## Finding the biaxial strain in the (010) plane that sets the mean nearest-neighbour distance of Na2CdSnSe4 (C2/m)

For Na2CdSnSe4 (C2/m), the biaxial strain in the (010) plane is varied until the mean nearest-neighbour distance lies within 0.0010 Å of 2.7617 Å. The mean nearest-neighbour distance at each setting is calculated with PBEsol in VASP. Runs are available only at -2.25, -1.5, -0.75 and 0 %.

Run 1 at 0 %: 2.7790 Å. The last result is too high. Given that stretching a crystal usually moves its atoms apart, the search continues with -0.75 %. The result there is 2.7719 Å. A straight line through the last two runs reaches the target at about -1.83 %. The nearest available setting, -1.5 %, gives 2.7620 Å. This is within the tolerance, and the search ends.